A search over strain along [001] under uniaxial stress for a target density in VWN2 (Pmm2)

This protocol describes a search for the strain along [001] under uniaxial stress at which the density of VWN2 (Pmm2) equals 11.441 g/cm³ within 0.008 g/cm³. All runs use PBE in SIESTA 5.4.2. No settings other than -2.4, -1.6, -0.8 and 0 % can be used for a run.

At 0 %, the first calculation gives 11.387 g/cm³. Known from physics: stretching a crystal usually lowers its density. With the current value too low, the search moves to -1.6 % and obtains 11.498 g/cm³. The last two runs, joined by a straight line, point to roughly -0.78 %. At -0.8 %, the nearest setting available, the result is 11.443 g/cm³. The target is reached within the tolerance after three runs, and the search is complete.